The task is to find which of 11 crystals of space group P-4m2 has a minimum direct gap of 2.6 eV, within 0.1 eV. The minimum direct gap is computed with GLLB-SC in GPAW, one candidate at a time. Before these calculations, all structures had been relaxed with PBE.

The mean atomic mass is already known for every candidate and is listed below.

```
candidate  mean atomic mass (u)
MgCdTe2                   97.98
ZrHf3O8                   62.89
GeSnO4                    42.56
MgZn5O6                   37.27
Hf3TiO8                   59.28
ZnCdSe2                   83.93
GaAlN2                    31.18
GeSiC2                    31.18
GaAlAs2                   61.64
Cd2TeSe                  107.85
Zn2TeSe                   84.33
```

For crystals of space group P-4m2, previous results indicate that the minimum direct gap mostly falls as the mean atomic mass rises: a higher mean atomic mass tends to mean a smaller minimum direct gap. The choice of candidate follows this trend.

We start with ZrHf3O8. It gives 7.5 eV. That is above the target, so the next candidate should have a higher mean atomic mass: Cd2TeSe, whose mean atomic mass is 107.85 u. It gives 1.1 eV. The last two results, joined by a straight line, indicate a mean atomic mass of about 97.31 u. The next candidate is therefore MgCdTe2, whose mean atomic mass of 97.98 u is closest, and the calculation gives 2.5 eV. That result is within the tolerance, so this crystal is the one sought.